### Searching point defects in crystals that contain germanium for a given substitution energy

Which crystal, of 11 point defects in crystals that contain germanium, reaches a substitution energy of 0.875 eV, within 0.200 eV? Candidates are calculated singly with PBE in Quantum ESPRESSO 7.5. Below is the distance to the site's neighbours for each candidate, as found in earlier calculations.

| candidate | crystal structure | defect | mean distance to neighbours (Å) |
|---|---|---|---|
| Ge3N4 | P6_3/m | Sb-doped, cell of 28 atoms | 2.0520 |
| Ge3C | P-3m1 | As-doped, cell of 32 atoms | 2.4395 |
| Si5Ge7N16 | P1 | C-doped, cell of 28 atoms | 1.8784 |
| Si3GeO8 | Cmmm | B-doped, cell of 24 atoms | 1.9525 |
| Hf2SiGeO8 | I-4 | Ta-doped, cell of 24 atoms | 2.1890 |
| LaCu2Ge2 | I4/mmm | Al-doped, cell of 25 atoms | 2.4759 |
| Si5Ge | Imm2 | Ga-doped, cell of 30 atoms | 2.4276 |
| ZnGeN2 | R3m | S-doped, cell of 28 atoms | 2.3577 |
| SiGe2 | P3m1 | Sb-doped, cell of 24 atoms | 2.6412 |
| Si4Ge3C | P-43m | As-doped, cell of 32 atoms | 2.4277 |
| GeSe2 | – | Sb-doped, sheet, cell of 36 atoms | 2.7104 |

For point defects in crystals that contain germanium, earlier results link a larger distance to the site's neighbours to a lower substitution energy in most cases, which helps pick the next candidate.

First: Ta-doped Hf2SiGeO8. Result: 3.861 eV.

Too high. Next comes Sb-doped SiGe2, with a larger distance to the site's neighbours of 2.6412 Å. Result: 0.843 eV.

This is the crystal that was looked for, so the search ends.